Finding the thickness of a film with (001) faces that gives SiO2 (P4_32_12) the band gap I want

Which thickness of a film with (001) faces brings the band gap of SiO2 (P4_32_12) to 5.75 eV, within 0.02 eV, can be answered with HSE06@PBE calculations in GPAW, and that is what was done here. The geometries used here come from an earlier relaxation with LDA. The choice is restricted to 5.2, 8.6, 12 and 15.5 Å, since those are the only settings at which runs can be made.

Starting at 5.2 Å, the calculation yields 5.30 eV. The first run used the setting at the very end of the range, and its result was too low, so the search continued with the settings on the only side left, beginning with 8.6 Å. It gave 5.66 eV.

The last step went the right way but not far enough, so the next run is further on at 15.5 Å, giving 5.80 eV. Since the target falls between the values at 8.6 Å and 15.5 Å, 12 Å was chosen as the next point, which yields 5.75 eV. That is within the tolerance of the target, so the search stops here.